Using SIESTA with revPBE+D3, we search for the biaxial strain in the (100) plane at which the mean nearest-neighbour distance of Zn2CdTe3 (C222_1) equals 2.6992 Å within 0.0007 Å. Calculations can only be run at the following settings: 0, +0.75, +1.5 and +2.25 %.

We start at 0 %, which gives 2.6941 Å. At this stage the value is too low. We know that stretching a crystal usually moves its atoms apart, so we move to +0.75 % and obtain 2.6991 Å. That is within the tolerance, so the search finishes after two runs.